The question for TiSi3O8 (P3m1) is which biaxial strain in the (10-10) plane gives a density of 1.89 g/cm³ within 0.01 g/cm³. Runs with rigid-ion Morse in LAMMPS settle it. The available runs cover 0, +1.5, +3 and +4.5 % and no other settings.

We start at 0 % and obtain 1.95 g/cm³. The current result is too high, and stretching a crystal usually lowers its density. The search accordingly continues with +1.5 % and obtains 1.93 g/cm³. Drawing a straight line through the last two points gives about +4.5 %. The nearest setting we can use, +4.5 %, yields 1.86 g/cm³. A straight line through the last two runs reaches the target at about +3.2 %. The nearest available setting is +3 %, which gives 1.89 g/cm³. This is within the tolerance, so the search stops here.